# Tuning the maximum zone-centre phonon frequency without LO shift of Ba2LaNbO6 (C2/m) through the strain along [100] under uniaxial stress

The aim of this part of the work was to locate the strain along [100] under uniaxial stress for which the maximum zone-centre phonon frequency without LO shift of Ba2LaNbO6 (C2/m) equals 804.20 cm⁻¹ within a tolerance of 0.40 cm⁻¹. The calculations were carried out with LC-ωPBE in the unnamed code. Since runs are possible only at -2, -1, 0, +1 and +2 %, the answer is restricted to these values.

At 0 %, the initial run gives 806.49 cm⁻¹. As this exceeds the target and the direction of the dependence was not yet known, we made a second run at +2 % and obtained 802.74 cm⁻¹. From a linear estimate through the previous two runs, the target should lie at about +1.2 %. The closest setting that can be used is +1 %, and it gives 804.47 cm⁻¹. This is close enough to the target of 804.20 cm⁻¹ to fall within the tolerance, which ended the search.